Selection of crystals of three elements by density

The aim was to find which of 15 crystals of three elements had a density of 2.49 g/cm³, within 0.30 g/cm³. The density was calculated for one candidate at a time with r2SCAN in the unnamed code. Each candidate's mean atomic mass was known beforehand, as listed here.

| candidate | mean atomic mass (u) |
|---|---|
| CsGeI3 (R3m) | 117.25 |
| Ga3AlN4 (P-43m) | 36.52 |
| Sr2CdPt2 (Immm) | 135.56 |
| Mg3SiO (Pm-3m) | 23.40 |
| H7NF4 (R3c) | 8.09 |
| Ti3SiO8 (Pmm2) | 24.97 |
| CsTlF4 (Pbcm) | 68.88 |
| NaSnI3 (cubic perovskite) | 104.48 |
| LaH3O3 (P6_3/m) | 27.13 |
| BeSnSb2 (P3m1) | 92.81 |
| ScPt3Sb (Pm-3m) | 150.39 |
| Cs2SnI6 (Fm-3m) | 127.33 |
| RbSrBr3 (cubic perovskite) | 82.56 |
| Na3SBr (Pm-3m) | 36.19 |
| SrTiO3 (cubic perovskite) | 36.70 |

The choice of the next candidate was guided by earlier results for crystals of three elements: in these, a higher mean atomic mass was mostly found together with a higher density. The search began with NaSnI3, whose density came out as 3.64 g/cm³. The result was above the target, and the next candidate was chosen with a lower mean atomic mass. This was RbSrBr3 (82.56 u), which gave 3.26 g/cm³. A linear estimate from the last two results placed the target near a mean atomic mass of 38.14 u. The closest remaining candidate was SrTiO3, at 36.70 u, which gave 5.11 g/cm³. Contrary to the rule of thumb, SrTiO3 took the value further from the target. The mean atomic mass alone did not decide the outcome, and the search went on. Since the value was too high, Mg3SiO was calculated next, as its mean atomic mass of 23.40 u was lower. The result was 2.65 g/cm³. The value was within the tolerance, so this crystal was taken as the result of the search.